Using UPET with PET-OMat-S, I determine which of 12 crystals of space group I4/mmm has a Debye temperature of 585.1 K, to within 20.0 K, by calculating one candidate after another. The candidates and their known mean atomic masses:

<table>
<tr><th>candidate</th><th>mean atomic mass (u)</th></tr>
<tr><td>Hf2Nb2VN5</td><td>66.38</td></tr>
<tr><td>Ta8Co</td><td>167.39</td></tr>
<tr><td>MnFeNi4Pt2</td><td>91.96</td></tr>
<tr><td>AlCuPd2</td><td>75.84</td></tr>
<tr><td>TiNb2N3</td><td>45.95</td></tr>
<tr><td>Fe2Ni</td><td>56.79</td></tr>
<tr><td>Cr2Ga</td><td>57.91</td></tr>
<tr><td>VAg8</td><td>101.54</td></tr>
<tr><td>Ba2Ca3As2O2</td><td>64.08</td></tr>
<tr><td>Na5Sr2Bi3</td><td>91.71</td></tr>
<tr><td>Sc2GaN3</td><td>33.61</td></tr>
<tr><td>Hf2Nb2AlN5</td><td>63.98</td></tr>
</table>

Guide for the search: among crystals of space group I4/mmm, earlier results show that a higher mean atomic mass mostly comes with a lower Debye temperature. My first calculation is for MnFeNi4Pt2. It gives 397.6 K. Since the result falls short of the target, I choose Fe2Ni, with a lower mean atomic mass of 56.79 u. It yields 360.0 K. With Fe2Ni, the value moved away from the target. This shows that the mean atomic mass is not the only thing that counts. I continue. With the result below the target, I go to a lower mean atomic mass and calculate Sc2GaN3 (33.61 u). It gives 750.2 K. I estimate with a straight line through the last two results that the target lies at a mean atomic mass of about 43.42 u. The nearest remaining candidate, TiNb2N3 (45.95 u), gives 593.4 K. This is the crystal sought. The search is complete.